I want the pressure at which the lattice parameter c of Nb2W2Mo3 (R3m) reaches 42.91 Å, within 0.04 Å. I calculate it with PBEsol in VASP. Runs are possible at 0, 5, 10 and 20 GPa only.

I begin with 0 GPa and get 43.78 Å. I need to correct a value that is too high. Given that pressure usually shortens the lattice parameters, the setting to try is 10 GPa. It yields 43.31 Å. Drawing a straight line through the last two results, I expect the target at about 18.5 GPa. At 20 GPa, the nearest setting, the result is 42.90 Å. That meets the target of 42.91 Å, and I end the search.